Target: a minimum direct gap of 3.85 eV, within 0.10 eV, from a pool of 10 crystals that contain tin. Each run covers one candidate, using G0W0@PBE in VASP. Before these calculations, the crystal structures were relaxed with rVV10. Below, every candidate appears with its known mean atomic mass.

| candidate | mean atomic mass (u) |
|---|---|
| Sn4TeSeS2 (Pm) | 93.19 |
| MgGe2SnO4 (P4mm) | 44.03 |
| Ge3SnSe2S2 (Pm) | 69.83 |
| Ba2TiSnO6 (P4/mmm) | 53.72 |
| Sn2SeS (Pmn2_1) | 87.11 |
| TiSnPb2O6 (P4mm) | 67.70 |
| Ca2TiSnO6 (P4mm) | 34.27 |
| SnS (Pnma) | 75.38 |
| SnSeS (P3m1) | 76.58 |
| TiSnSe2S2 (P3m1) | 64.77 |

Guiding the search is a trend seen earlier in crystals that contain tin, whose members with a higher mean atomic mass mostly show a smaller minimum direct gap.

First up is SnSeS: 1.41 eV. Too low. Moving to a lower mean atomic mass, we try Ca2TiSnO6 (34.27 u) and get 4.10 eV. The linear estimate from the last two results is a mean atomic mass of about 38.20 u. MgGe2SnO4, with 44.03 u, is nearest among those left and gives 2.66 eV. Of all the crystals tried in three runs, Ca2TiSnO6 came closest, at 4.10 eV. The results and the rule guiding the search point to a mean atomic mass between 34.27 u and 44.03 u for the wanted crystal, yet no untried candidate lies in that window, so the search stops without a match.